For ScAlGa2O6 (R3) we set out to find the biaxial strain in the (0001) plane at which its mean nearest-neighbour distance reaches 1.904 Å, within 0.001 Å, by calculation with PBEsol in VASP 6.6.1. Our runs are restricted to -3, -2, -1 and 0 %, which means any answer must come from among these points.

The first run, at -1 %, gave 1.914 Å. The value obtained so far was too high, and since stretching a crystal usually moves its atoms apart, the search moved to -3 %, which gave 1.896 Å.

Drawing a straight line through the two most recent results puts the target near -2.1 %. We therefore chose -2 %, which is as close as the settings allow, and found 1.904 Å. This lies within the tolerance, so the search ended here after three runs.